## Which of the crystals of two elements had the wanted effective hole mass

We looked among 9 crystals of two elements for one whose effective hole mass came to 1.24 mₑ, within 0.05 mₑ, calculating one candidate after another with r2SCAN+D3(BJ) in GPAW.

The band gap of the candidates had been calculated before, and the values appear in the table below.

\begin{tabular}{lr}
\hline
candidate & band gap (eV) \\
\hline
HgCl (I4/mmm) & 2.641 \\
HgI2 (P4\_2/nmc) & 1.557 \\
AsS (P2\_1/c) & 1.789 \\
PtO2 (CdI2 type) & 1.643 \\
ZrI4 (P2/c) & 2.111 \\
Li3N (P6/mmm) & 1.482 \\
PbTe (zinc blende) & 0.681 \\
GaSe (R3m) & 1.452 \\
KCl (rock salt) & 5.980 \\
\hline
\end{tabular}

The choice of candidates drew on a pattern seen earlier in crystals of two elements: where the band gap was larger, the effective hole mass was mostly larger as well.

KCl was calculated first. Its effective hole mass came to 1.67 mₑ.

The value was too high, pointing to a smaller band gap. The next candidate, HgCl with 2.641 eV, gave 1.22 mₑ.

The match was close enough to 1.24 mₑ, and the search among the crystals ended with this one.